Tuning the volume per atom of SiC (P3m1) by strain along [1-100] under uniaxial stress

The question is at which strain along [1-100] under uniaxial stress the volume per atom of SiC (P3m1) comes to 10.26 Å³ to within 0.01 Å³. It is answered by calculations with r2SCAN in VASP 6.6.1. No setting other than -1.6, -0.8, 0, +0.8 and +1.6 % can be used in the runs.

Starting at 0 %, the calculation yields 10.32 Å³.

At this stage the result is too high, and stretching a crystal usually gives it more volume. Setting -0.8 % is therefore run next. It gives 10.26 Å³.

This meets the target of 10.26 Å³: at -0.8 % the result is 10.26 Å³, after two runs in all.